We wanted to find the strain along [1-100] under uniaxial stress at which GaSe (R3m) had a band gap of 0.709 eV, give or take 0.020 eV. For that we ran SOGGA in VASP. All the crystal structures had been relaxed beforehand with HSE06+D3, and those were the structures the calculations used. Only the settings -2, -1, 0, +1 and +2 % are admissible for the calculations.

We opened with a run at 0 %. It returned 0.938 eV. That was too high, and from one run we could not tell which way to move, so we ran a second one at +2 %. It gave 0.722 eV. This was close enough to 0.709 eV, so no further runs were needed.